**Matching a target volume per atom within a set of crystals that contain oxygen**

We want to find, among 13 crystals that contain oxygen, one whose volume per atom is 10.1 Å³ to within 0.2 Å³. Each candidate is calculated in turn with MACE-MPA-0 in MACE.

For guidance, the table below gives the known mean atomic mass of each candidate.

| candidate | mean atomic mass (u) |
|---|---|
| Ba4Hf5PbO15 (P4/mmm) | 75.6 |
| Sr2MgWO6 (Fm-3m) | 47.9 |
| BaRuO3 (cubic perovskite) | 57.3 |
| ScInO3 (cubic perovskite) | 41.6 |
| MgCo2O4 (Pmmn) | 29.5 |
| SrGe2PbO6 (P4/mmm) | 53.6 |
| Ba2YTaO6 (C2/m) | 64.1 |
| ScNO4 (I4_1/amd) | 20.5 |
| Lu3GaO6 (Cm) | 69.1 |
| ZrHfTi2O8 (I-4m2) | 41.1 |
| ZrHfSn2O8 (Pmm2) | 52.9 |
| La2ZrHfO7 (Imma) | 60.0 |
| LaSb5O12 (R-3m) | 52.2 |

Earlier results for crystals that contain oxygen show that those with a higher mean atomic mass mostly have a larger volume per atom, and this guides which candidate to try next.

Starting with ZrHfSn2O8, the volume per atom is 21.2 Å³. That is too high, so a crystal with a lower mean atomic mass is next: ScNO4, whose mean atomic mass is 20.5 u. It gives 10.0 Å³. This crystal therefore fulfils the search, which ends after two runs.